The aim is to identify, among 13 crystals that contain lead, a crystal whose density of states near the Fermi level is 0.770 states/eV per atom within 0.020 states/eV per atom. Calculations with optB86b-vdW in VASP are performed on one candidate at a time.

Previous calculations have established the volume per atom of each candidate, and these values are summarized in the table.

```
candidate,structure,volume per atom (Å³)
LiPb,Fd-3m,25.32
PdPb2,I4/mcm,23.46
GePb,zinc blende,32.97
Mn3GaCo3Pb,P4mm,13.31
GaPb,CsCl type,25.22
SrNb2PbO6,P4/mmm,13.27
GaPb,I-4m2,25.79
Ti3Co3Si2Pb,P-62m,14.30
SiPb3,R3m,36.05
LaIr3Pb2,P6/mmm,21.30
GePb2C,R3m,25.87
SiPb,NiAs type,25.11
VGe2Pb,P4/mmm,23.87
```

For crystals that contain lead, the density of states near the Fermi level has been found in most cases to decrease as the volume per atom increases, which informs the selection of the next candidate.

For GePb, the first candidate, the density of states near the Fermi level is found to be 0.188 states/eV per atom. The value lies below the target. The next candidate is therefore Ti3Co3Si2Pb, with a smaller volume per atom of 14.30 Å³, and its calculation yields 0.773 states/eV per atom. The result matches the target of 0.770 states/eV per atom, so this crystal is the one sought, found after two runs.